### Biaxial strain in the (010) plane needed for a given band gap of WMo3S8 (Pmm2)

For WMo3S8 (Pmm2), the biaxial strain in the (010) plane is adjusted until the band gap comes to 0.774 eV, within 0.010 eV. The band gap is calculated with PBE+D3(BJ) in VASP 6.6.1. Runs are available only at -3, -1.5, 0, +1.5 and +3 %.

The first run, at +1.5 %, gives 0.741 eV. The result is too low. To learn the direction, a second run is made at -1.5 %. It gives 0.817 eV. A straight line through the last two results meets the target near +0.2 %. The run at 0 % gives 0.777 eV. The search finished after three runs. The last result is within the tolerance.